**Selection of a crystal with a given electron affinity from a set of films with (001) faces**

The task is to identify which of 10 films with (001) faces has an electron affinity of 3.540 eV within 0.100 eV. Candidates are calculated one after another with HSE06@PBE, using GPAW. Structural relaxation was carried out with PBEsol before the calculations reported here.

The band gap of each candidate, known from earlier calculations, is listed in the following table.

| candidate | crystal structure | film | band gap (eV) |
|---|---|---|---|
| Ta3N5(001) | Cmcm | 15.4 Å | 2.414 |
| LiF(001) | rock salt | 4.0 Å | 8.697 |
| LiAlO2(001) | P4_12_12 | 7.8 Å | 5.455 |
| SrS(001) | rock salt | 9.0 Å | 3.607 |
| Pb2P2S7(001) | C2 | 7.3 Å | 2.975 |
| Ta3In3Se4O8(001) | – | 8 Å, Se at the surface | 1.167 |
| CaO(001) | rock salt | 9.6 Å | 4.292 |
| PbTe(001) | rock salt | 9.6 Å | 1.120 |
| Mg2Zn3F10(001) | – | 8 Å, Mg at the surface | 6.630 |
| RbF(001) | rock salt | 11.2 Å | 6.778 |

The choice of the next candidate was guided by earlier results for films with (001) faces, according to which the electron affinity mostly falls as the band gap rises.

A first calculation is performed for Mg2Zn3F10(001) and yields an electron affinity of 2.519 eV. With the result below the target, LiAlO2(001) is selected next for its smaller band gap of 5.455 eV. This yields 2.173 eV. The rule of thumb is not followed by LiAlO2(001), whose result moved away from the target. Factors other than the band gap therefore play a role, and the search is continued. Since the value is too low, the search moves to a smaller band gap. For Pb2P2S7(001), with 2.975 eV, 3.458 eV is obtained. This is within the tolerance of the target, 3.540 eV, and this crystal is therefore identified as the one sought. The search ended after three runs.